Problem: for CsPbBr3 (Pnma), which share of Cs replaced by Rb brings the lattice parameter b to 4.5268 Å within 0.0006 Å? Each trial is a PBEsol calculation in the unnamed code. The available settings are limited to 0, 25, 50, 75 and 100 %.

The first run, at 25 %, gives 4.5390 Å.

The value is above the target, but one point gives no direction. A second run at 75 % gives 4.5284 Å.

Not far enough yet. The next run, further along at 100 %, gives 4.5254 Å.

Neither 75 % nor 100 % is within the tolerance, although 4.5268 Å lies between their results. Of the two, 100 % is closer, with 4.5254 Å. Straight-line interpolation puts the target at about 88 %.

The following table summarizes every run described above, in order.

\begin{tabular}{lr}
\hline
share replaced (\%) & b (Å) \\
\hline
25 & 4.5390 \\
75 & 4.5284 \\
100 & 4.5254 \\
\hline
\end{tabular}